Below, 12 crystals that contain tin are examined one at a time until one has a maximum zone-centre phonon frequency without LO shift within 30.00 cm⁻¹ of 189.58 cm⁻¹. Each maximum zone-centre phonon frequency without LO shift is calculated with rev-vdW-DF2 in VASP.

The table below lists the volume per atom of each candidate, taken from earlier calculations.

```
candidate	volume per atom (Å³)
BaSn2 (CdI2 type)	35.343
GeSnS2 (P4/nmm)	23.519
Sn2H2Se (C2/m)	20.681
SnS (Cmcm)	24.120
SnPbCl4 (R-3m)	30.027
SnPbBr6 (P312)	35.643
SnC (P6_3/mmc)	20.741
Al2CdSnO6 (P-3m1)	11.768
WSnSe4 (P-6m2)	23.096
BaSnO2 (Pma2)	19.745
BaSnO2 (P4/nmm)	19.752
ZnSnO3 (R3m)	12.091
```

We rely on a trend seen in earlier results for crystals that contain tin. Those with a larger volume per atom mostly have a lower maximum zone-centre phonon frequency without LO shift.

First we calculate ZnSnO3, which gives 559.28 cm⁻¹. Since the result exceeds the target, the next choice is SnC, whose volume per atom of 20.741 Å³ is larger. It yields 700.62 cm⁻¹. The rule of thumb fails for SnC, whose result lies further from the target. So the volume per atom is not the only thing that counts. We continue the search. Since the result exceeds the target, the next choice is SnPbCl4, whose volume per atom of 30.027 Å³ is larger. It yields 196.54 cm⁻¹. This crystal meets the target of 189.58 cm⁻¹, and the search stops after three runs.